# MoSeS (P-6m2): adjusting biaxial strain in the (0001) plane to reach a given band gap

At what biaxial strain in the (0001) plane does MoSeS (P-6m2) have a band gap of 0.18 eV, to within 0.03 eV? I find out with calculations in PySCF, using PBEsol. Before these calculations I relaxed the crystal structures with a different method, PBE+D3(BJ). For this question I am restricted to runs at 0, +1.2, +2.4 and +3.6 %.

The first run, at +3.6 %, gives 0.00 eV. I began at an extreme setting, and the value came out too low. That leaves the settings on a single side, and of these I take +2.4 % next. The result is 0.20 eV. This result lies close enough to 0.18 eV, and the search ends after two runs. Interpolation between the runs puts exactly 0.18 eV at about +2.52 %.